Target: a bulk modulus of 71.0 GPa, within 3.0 GPa, among 10 crystals that contain gallium. Each candidate is calculated separately with MACE-MPA-0 in MACE. For each candidate, the formation energy from earlier calculations is as follows.

```
candidate       structure  formation energy (eV/atom)
AlGa2PN2             P3m1                     -0.5377
ScAl4Ga2InO12          P1                     -2.7193
CeGaNi2As            I4mm                     -0.6762
Al3GaInAs3P2           Cm                     -0.4411
GaIn2SbAs2          I-4m2                     -0.1992
Al2GaSb3As4P2          Cm                     -0.1064
ScGa2In3Cu6O12      P-31m                     -1.5097
La3GaN4             Pm-3m                     -0.8178
Rb6AlGaO6              Cm                     -1.8387
LiZnGa2              P2/m                     -0.1602
```

Trend for crystals that contain gallium from earlier results: higher formation energy, mostly lower bulk modulus. The search follows this trend.

1. Run 1: ScGa2In3Cu6O12, bulk modulus 129.7 GPa.
2. Since the result exceeds the target, the search turns to GaIn2SbAs2, whose formation energy is higher, at -0.1992 eV/atom. Its result is 48.6 GPa.
3. A straight line through the previous two results gives a formation energy of about -0.5612 eV/atom for the target. Next is AlGa2PN2 (-0.5377 eV/atom), the nearest remaining, with 106.7 GPa.
4. Linear estimate from the last two points: target at a formation energy of about -0.3297 eV/atom. Closest remaining candidate: Al3GaInAs3P2, at -0.4411 eV/atom. Result: 78.4 GPa.

Search ended without a match. From the results obtained and the search rule, the wanted crystal should have a formation energy between -0.4411 eV/atom and -0.1992 eV/atom. No untried candidate falls in this interval. Closest result: Al3GaInAs3P2, with 78.4 GPa.